Target for Ge (P6_3/mmc): maximum zone-centre phonon frequency without LO shift of 282.67 cm⁻¹, tolerance 0.50 cm⁻¹. The setting varied is biaxial strain in the (0001) plane. Calculations use LAK in VASP 6.6.1. Only 0, +1.2, +2.4 and +3.6 % are open for calculation.

First run at 0 % gives 292.34 cm⁻¹. Run one sat at the edge of the available settings and came out too high. With one side left to search, +2.4 % is next. Result: 284.02 cm⁻¹.

Right direction, not far enough. Next run at +3.6 %: 282.61 cm⁻¹. This result is close enough to 282.67 cm⁻¹, and the search ends. Interpolated setting for exactly 282.67 cm⁻¹: about +3.55 %.